## Crystals that contain lithium: a search by elastic constant C12

Our task is to find, among 12 crystals that contain lithium, a crystal whose elastic constant C12 is 58.3 GPa, within 4.0 GPa. We use PET-OMat-S in UPET and calculate one candidate after another.

Here is the mean nearest-neighbour distance for each candidate, as found in earlier calculations:

| candidate | structure | mean nearest-neighbour distance (Å) |
|---|---|---|
| SrLi4Se2I2 | P4/mmm | 2.718 |
| Li3CoF6 | R-3 | 1.888 |
| Li5InP | P4/mmm | 2.607 |
| Li4NiHg2Sn | R3m | 2.655 |
| Li2NbVSe6 | P4/m | 2.575 |
| Li2Zn2AsP | R3m | 2.515 |
| Li2IrMoO6 | R-3 | 1.946 |
| Li2TaAsO6 | P4/m | 1.968 |
| Li2TiWO6 | R3 | 1.923 |
| Li2AgP | P6_3/mmc | 2.513 |
| LiHgB2C2 | P-3m1 | 1.922 |
| LiBi | P4/mmm | 3.208 |

Earlier results tell us something useful about crystals that contain lithium: when the mean nearest-neighbour distance is larger, the elastic constant C12 is mostly lower. This guides which candidate we pick.

The first candidate is Li5InP, which gives 19.3 GPa.

Too low. So we look for a smaller mean nearest-neighbour distance and choose Li2TaAsO6, at 1.968 Å. Its result is 123.6 GPa.

The linear estimate from the last two results is a mean nearest-neighbour distance of about 2.368 Å. Among those left, Li2AgP is nearest at 2.513 Å, and its result is 60.5 GPa.

This crystal matches the target of 58.3 GPa, so we are done after three runs.